# Search for the share of N replaced by C that gives ScIn3N4 (Pm) a target lattice parameter a

At which share of N replaced by C does ScIn3N4 (Pm) have a lattice parameter a of 5.72 Å? A deviation of up to 0.01 Å is accepted. The search uses r2SCAN calculations run in VASP. Calculations can be performed at 0, 6.25, 12.5 and 25 % and at no other setting.

The first run is made at 6.25 %. It gives 5.69 Å.

This value is too low. One run does not show which way to go. A second run is therefore made at 25 %. It gives 5.81 Å.

Drawing a straight line through the last two runs puts the target at about 10.9 %. The run is made at 12.5 %, as close as possible. It gives 5.72 Å.

This matches the target of 5.72 Å closely enough. The search ends.